**Search for a given formation energy among crystals that contain tin**

Among 12 crystals that contain tin, one is sought whose formation energy equals −2.7309 eV/atom, to within 0.1000 eV/atom. Candidates are calculated one after another with SevenNet-l3i5, using SevenNet. For each candidate the mean nearest-neighbour distance is known from prior calculations, as set out below.

| candidate | structure | mean nearest-neighbour distance (Å) |
|---|---|---|
| Cu9AuSn2 | P3m1 | 2.5980 |
| BaSr3Sn2O8 | Cm | 2.1985 |
| AlSn2BiO6 | Fm-3m | 2.1214 |
| Sr2ZrSnO6 | P4/mcc | 2.1997 |
| Sn8Te3Se3S2 | Pmm2 | 2.8809 |
| SiSn | P3m1 | 2.5753 |
| Ba3ZrSn2O9 | P4/mmm | 2.2686 |
| CaLa2SnO6 | R-3 | 2.1750 |
| Ge3Sn5 | Cm | 2.6337 |
| Sr2TiSnO6 | P4mm | 2.1084 |
| Si9Sn | I-4m2 | 2.3992 |
| Ba3TiSn2O9 | P-3m1 | 2.2164 |

Among crystals that contain tin, previous calculations indicate that a larger mean nearest-neighbour distance generally accompanies a higher formation energy. The search is directed accordingly.

The first candidate is Si9Sn, and its formation energy comes out at 0.0711 eV/atom. Because this value is above the target, the next calculation concerns Sr2TiSnO6, whose mean nearest-neighbour distance is smaller, at 2.1084 Å. It returns −2.6639 eV/atom. The result matches the target of −2.7309 eV/atom, so this crystal is the one sought, found after two runs.